**Tuning the lattice parameter a of ZrWSi2 (Pmmm) through the pressure**

The aim of this part of the work was to locate the pressure for which the lattice parameter a of ZrWSi2 (Pmmm) equals 3.4442 Å within a tolerance of 0.0020 Å. The calculations were carried out with PET-OMat-S in UPET. Since runs are possible only at 0, 3, 6 and 9 GPa, the answer is restricted to these values.

An initial calculation at 0 GPa yields 3.4564 Å.

It is known that pressure usually shortens the lattice parameters. As the current result was too high, this pointed to 6 GPa as the next setting, and the run there gave 3.4352 Å.

A straight line through the last two results reaches the target at about 3.5 GPa. The nearest available setting is 3 GPa, which gives 3.4455 Å.

This is close enough to the target of 3.4442 Å to fall within the tolerance, which ended the search.

The table below lists all of the runs described above in the order in which they were performed.

| pressure (GPa) | a (Å) |
|---|---|
| 0 | 3.4564 |
| 6 | 3.4352 |
| 3 | 3.4455 |